We search 12 crystals that contain scandium for a minimum direct gap of 1.0 eV, within 0.1 eV. One candidate is calculated at a time, with PBE in Quantum ESPRESSO 7.5.

Earlier calculations give the formation energy of every candidate. The values are listed below.

```
candidate           formation energy (eV/atom)
Sc2AlIn2N5 (Imm2)                      −0.7820
ScInO3 (R-3)                           −2.4926
LaScAl2O6 (P3m1)                       −2.7313
Y2ScInN4 (I-4m2)                       −1.2159
Y3Sc2InN6 (P3m1)                       −1.4139
ScBi3O6 (P-3m1)                        −1.5672
KScO2 (R-3m)                           −2.7567
Sc4AlInN6 (Pmmn)                       −1.3376
Sc2Ga2SiO8 (C2/m)                      −2.6286
La2ScAlO6 (R-3)                        −3.3821
Na2LiScCl6 (Fm-3m)                     −1.8844
ScGaO3 (R32)                           −2.5996
```

For crystals that contain scandium, earlier results link the two properties. Those with a higher formation energy mostly have a smaller minimum direct gap. The next candidate is chosen on this basis.

First we calculate La2ScAlO6. The minimum direct gap is 4.4 eV.

The result is above the target. Next is Y3Sc2InN6, whose formation energy is higher, at −1.4139 eV/atom. It gives 1.0 eV.

This is the one that was looked for. The search stops after two runs.